## Biaxial strain in the (001) plane as a means of setting the band gap of Li4TiCO6 (C2)

We determine the biaxial strain in the (001) plane at which the band gap of Li4TiCO6 (C2) reaches 4.216 eV to within 0.010 eV, using PBEsol calculations performed with the unnamed code. The available runs are restricted to settings of -3, -2, -1 and 0 %.

At 0 %, the first result is 4.182 eV.

A result that is too low at the outermost setting leaves only one direction open. The subsequent run therefore used -2 %, for which the value was 4.310 eV.

A linear estimate based on the last two runs places the target near -0.5 %. The closest available setting is -1 %, which yields 4.249 eV.

No available setting meets the target of 4.216 eV within the tolerance. The adjacent settings -1 % and 0 % bracket it, and the nearer result is that of -1 %, namely 4.249 eV. A straight line between the two results would reach the target near -0.5 %.